Crystals of three elements screened by minimum direct gap

The target was a minimum direct gap of 2.211 eV, within 0.200 eV, among 12 crystals of three elements. Each candidate was calculated separately with r2SCAN+D3(BJ) in VASP 6.6.1. Before these calculations, all structures had been relaxed using r2SCAN.

For all candidates, the mean atomic mass had been known in advance:

| candidate | mean atomic mass (u) |
|---|---|
| CuInS2 (I-42d) | 61 |
| Ga3AlN4 (Cm) | 37 |
| Li2HCl (R-3m) | 13 |
| MgZn2Se3 (P-3m1) | 65 |
| MgSnO2 (P2_1/m) | 44 |
| Cd2SnO4 (Imma) | 58 |
| Al6As5P (Cm) | 47 |
| Al2SiO5 (C2/c) | 20 |
| Ca2PI (R-3m) | 60 |
| Zn3CdO4 (Cm) | 47 |
| GaAl3As4 (R3m) | 56 |
| In3As2P (Pmm2) | 88 |

Earlier results for crystals of three elements had shown that those with a higher mean atomic mass mostly had a smaller minimum direct gap. This guided the choice of candidates.

MgSnO2 was calculated first and gave 2.702 eV.

This was too high, so a crystal with a higher mean atomic mass came next: Al6As5P, with 47 u. It gave 2.163 eV.

This was the crystal that had been looked for, and the search ended.